Among 10 crystals that contain silicon, which reaches a shear modulus of 33.92 GPa to within 3.00 GPa? Calculations with the unnamed code at the PBE level, one crystal at a time, decide it. From earlier calculations, the candidates have the following volumes per atom:

| candidate | structure | volume per atom (Å³) |
|---|---|---|
| PtSi | wurtzite | 19.675 |
| Pd4Pt2Si2Ge | Amm2 | 15.030 |
| Si14Ge4SnC | P1 | 20.329 |
| BaSrSi4 | C222_1 | 24.547 |
| ZrTiSi2 | Pmn2_1 | 16.356 |
| Si4GeSnN8 | Pm | 11.900 |
| PtSi | zinc blende | 20.001 |
| Zn4SiGeSn2O12 | R3 | 10.487 |
| IrSi | P2_13 | 13.539 |
| Si9Ge3N16 | P1 | 11.187 |

Earlier results for crystals that contain silicon show that those with a larger volume per atom mostly have a lower shear modulus, which guides the choice.

First up is Si4GeSnN8: 83.34 GPa. Above the target, hence ZrTiSi2 next, whose volume per atom of 16.356 Å³ is larger. Result: 94.24 GPa. With ZrTiSi2, the value went the wrong way, which shows that the volume per atom is not the only factor. We go on. Since the value is too high, we pick BaSrSi4 with its larger volume per atom (24.547 Å³) and obtain 32.98 GPa. That is within tolerance. This crystal is the one looked for, and the search ends.